Among 10 crystals that contain bromine, we searched for one with an effective hole mass of 0.719 mₑ to within 0.030 mₑ. Each candidate was calculated in turn with PBEsol as implemented in the unnamed plane-wave code.

The table below lists the band gap of each candidate, taken from earlier calculations.

| candidate | band gap (eV) |
|---|---|
| PbSbS2Br (C2/m) | 1.133 |
| Cs2TiBr3Cl3 (R3m) | 1.639 |
| Au4BrCl3 (Imm2) | 1.472 |
| RbSr2AsBr2 (P-6m2) | 0.510 |
| RbKAl2Br8 (Cmmm) | 2.228 |
| Rb2IBrO6 (R3m) | 3.153 |
| Y2Bi3SbBr2O8 (I4mm) | 0.960 |
| Ag5BrCl4 (I4/mmm) | 0.416 |
| Ag2SeBr6 (Fm-3m) | 0.734 |
| Li5BrCl4 (I4/mmm) | 5.692 |

Among crystals that contain bromine, a larger band gap mostly goes with a larger effective hole mass, according to earlier results. We use this to guide the search.

The first calculation, for Ag5BrCl4, gave 0.490 mₑ. To raise the result, the next candidate needed a larger band gap. PbSbS2Br, with 1.133 eV, gave 0.738 mₑ. It is therefore the crystal that was looked for. The search required two runs.